This search looked among 10 crystals that contain titanium for one with an electronic permittivity of 6.13, within 0.10. Candidates were calculated one after another using LDA in Quantum ESPRESSO 7.5. Relaxed structures were taken from prior PBEsol calculations.

The table below lists the band gap of the candidates, taken from earlier calculations.

| candidate | band gap (eV) |
|---|---|
| SrTiO3 (R3m) | 1.9 |
| SrTiO3 (cubic perovskite) | 1.8 |
| TiO2 (P4_2/nmc) | 2.4 |
| Sr2ZrTiO6 (Fm-3m) | 2.4 |
| BaTiB2O6 (R-3) | 2.6 |
| TiO2 (rutile) | 1.8 |
| BaTiO3 (cubic perovskite) | 1.7 |
| PbTiO3 (P4mm) | 1.7 |
| BaTiO3 (P4mm) | 1.8 |
| HfTiO4 (I-4m2) | 2.2 |

For crystals that contain titanium, earlier results indicated that the electronic permittivity is mostly lower where the band gap is larger. This was used to pick candidates.

The first calculation, for PbTiO3, gave an electronic permittivity of 7.17. To bring the value down, a larger band gap was needed. SrTiO3 (R3m), with a band gap of 1.9 eV, came next and gave 6.22. The search ended here, since this crystal was the one being looked for.